Here I look among 10 crystals of space group C222 that contain oxygen for one with a band gap of 3.072 eV within 0.200 eV, calculating each candidate in turn with PBE in VASP. The structures used here had already been relaxed with PBEsol.

For every candidate the mean atomic mass is known beforehand:

```
candidate  mean atomic mass (u)
ZrSi2O6                   27.04
ZrHfNb2O8                 48.63
Ge2CO6                    28.14
ZrHfMo2O8                 49.13
TiSi2O6                   22.23
Si2CO6                    18.24
HfSi2O6                   36.74
TiGe2O6                   32.12
Hf2SnO6                   63.52
Si2SnO6                   30.10
```

I choose using a trend from earlier results for crystals of space group C222 that contain oxygen: where the mean atomic mass is higher, the band gap is mostly smaller.

For ZrHfNb2O8, my first candidate, I obtain 0.000 eV. The value is too low, so the next candidate is ZrSi2O6, with a lower mean atomic mass of 27.04 u. It yields 5.103 eV. The straight line through the last two results crosses the target at a mean atomic mass of about 35.63 u. I therefore calculate HfSi2O6 (36.74 u), which gives 5.006 eV. Result of the search: none. With the rule I applied and the values obtained in three runs, the wanted mean atomic mass should be between 36.74 u and 48.63 u. I checked the untried candidates, and none of them has a mean atomic mass in that range. The nearest of the computed results belongs to HfSi2O6, at 5.006 eV.